# Ga2SeS (R3m): setting the minimum direct gap through the choice of biaxial strain in the (0001) plane

I searched for the biaxial strain in the (0001) plane that gives Ga2SeS (R3m) a minimum direct gap of 0.6 eV, accepting a deviation of 0.1 eV. All runs used rev-vdW-DF2 with VASP. Please keep in mind that only -1, 0, +1 and +2 % can be computed. Intermediate settings are not accessible.

At 0 %, the calculation gives 1.0 eV. That is too high, and a single run does not show which way to go, so the next run was at +1 %. It gave 0.8 eV. Linearly, the target would be reached at about +2.0 %. The nearest setting available is +2 %, and it yields 0.6 eV. That is close enough to the target of 0.6 eV, and the search concludes after three runs.